# Screening crystals of two elements for a given minimum direct gap

We have 14 crystals of two elements and want one with a minimum direct gap of 6.256 eV, give or take 0.200 eV. The minimum direct gap is calculated with HSE06@PBE, using GPAW 26.7.0, for one crystal at a time. The structures used here had already been relaxed with another method, r2SCAN. For every candidate we already know the mean atomic mass, as the following table shows.

```
candidate	mean atomic mass (u)
In2O3 (Pnma)	55.5
Al2O3 (Cmcm)	20.4
HfO2 (I4_1/amd)	70.2
In2O3 (R-3)	55.5
SiGe (C2/c)	50.4
SiGe2 (Imm2)	57.8
CdF2 (P6_222)	50.1
BP (zinc blende)	20.9
Sr3P4 (Fdd2)	55.3
SnC (zinc blende)	65.4
TlI (Cmcm)	165.6
ZnS (wurtzite)	48.7
GeC5 (P3m1)	22.1
CdS (NiAs type)	72.2
```

Earlier results for crystals of two elements suggest a trend: a higher mean atomic mass usually comes with a smaller minimum direct gap. The choice of candidates follows this trend.

The first candidate is ZnS, and its minimum direct gap comes out as 3.375 eV.

We fell short, so next comes Al2O3, whose mean atomic mass of 20.4 u is lower. Its result is 6.560 eV.

From the last two results, a straight line suggests a mean atomic mass of roughly 23.1 u. Among the candidates still open, GeC5 is closest with 22.1 u. It gives 3.764 eV.

The result is below the target, so the next candidate should have a lower mean atomic mass. We take BP, whose mean atomic mass is 20.9 u, and get 4.313 eV.

After four runs, the search ends without a match. The results so far, together with the rule that guided the search, place the wanted crystal at a mean atomic mass between 20.4 u and 20.9 u, but none of the untried candidates falls in that range. The closest result was that of Al2O3, at 6.560 eV.